The aim is the share of La replaced by Y at which LaAlO3 (cubic perovskite) has a lattice parameter a of 3.74 Å, within 0.01 Å. Runs with MACE-MPA-0+D3(BJ) in MACE are used to find it. Runs are available only at 0, 25, 50, 75 and 100 %.

Starting at 25 % gives a value of 3.77 Å. With the result too high and only one run so far, a second is made at 0 %: 3.79 Å. The last step went the wrong way, so the next run is on the other side, at 75 %. It gives 3.71 Å. A linear estimate from the last two results puts the target near 47 %. The closest setting is 50 %, which gives 3.74 Å. This meets the target of 3.74 Å within the tolerance, and the search stops after four runs.